### Screening crystals of space group I4/mmm for a specified Debye temperature

Out of 9 crystals of space group I4/mmm, I looked for one with a Debye temperature of 304.94 K, within 20.00 K. Each candidate was calculated in turn using PET-OMAD-S in UPET 0.3.1. Earlier calculations give the volume per atom for every candidate, as shown in the following table.

```
candidate  volume per atom (Å³)
Pb3SeS2                    26.6
Zr2TaC3                    12.0
SrCd2Ge2                   23.2
TaNb2C3                    11.0
YPd2Si2                    16.6
ZrTa2C3                    11.4
TlNi2S2                    17.3
BePd2                      12.1
V2Ga                       13.5
```

Previous results indicate that, for crystals of space group I4/mmm, those with a larger volume per atom tend to have a lower Debye temperature. I used this to select the candidates. For the first candidate, ZrTa2C3, the Debye temperature is 534.51 K. Since the result is too high, I moved to TlNi2S2, whose volume per atom is larger at 17.3 Å³, and this gives 170.04 K. A linear estimate based on the last two results suggests a volume per atom of about 15.1 Å³. Of the remaining crystals, YPd2Si2 (16.6 Å³) lies nearest to this, and its result is 354.47 K. The closest result obtained was 354.47 K, for YPd2Si2. According to the trend in the results and the guiding rule, a volume per atom between 16.6 Å³ and 17.3 Å³ would be needed, but no candidate left to try had a value in that range, and so the search was brought to an end at this point.